The question is which of 14 crystals that contain silicon has a shear modulus of 86 GPa, within 4 GPa. The shear modulus is calculated for one candidate at a time with rigid-ion Morse in LAMMPS.

Earlier calculations already give the volume per atom for every candidate, as listed here:

```
candidate            volume per atom (Å³)
Al4SiO8 (C2/m)                        9.2
Ti2SiGeO8 (Imm2)                      9.7
Mg3ZnSi2Sn2O12 (R3)                  10.3
Mg4SiGeO8 (I-4)                      12.0
Ti2SiGeO8 (C2/m)                      9.6
Zr2TiSiO8 (Cmmm)                     11.0
TiZn2Ni2SiO8 (Imm2)                  10.0
SiGeSn2O8 (P-1)                      10.3
SiGe2SnO8 (Immm)                      9.8
Mg3ZnSi2O8 (R-3m)                     9.6
ZrSi2GeO8 (C2/m)                      9.6
Mn2SiO4 (spinel)                     10.6
Sr2SiGeO6 (Fm-3m)                    10.8
SiO2 (R32)                           16.2
```

Earlier results for crystals that contain silicon show that those with a larger volume per atom mostly have a lower shear modulus, which helps guide the choice of the next candidate.

1. For the first candidate, Mg3ZnSi2O8, the calculated shear modulus is 101 GPa.
2. The result is too high, so a crystal whose volume per atom is larger comes next. That is Mg3ZnSi2Sn2O12 (10.3 Å³), which gives 71 GPa.
3. Being too low, this calls for a candidate with a volume per atom that is smaller. Ti2SiGeO8 (Imm2), at 9.7 Å³, gives 138 GPa.
4. That is too high, so the next candidate should have a volume per atom that is larger: TiZn2Ni2SiO8, with 10.0 Å³. It gives 86 GPa.

The result for TiZn2Ni2SiO8 is 86 GPa, close enough to 86 GPa, so the search stops there after four runs.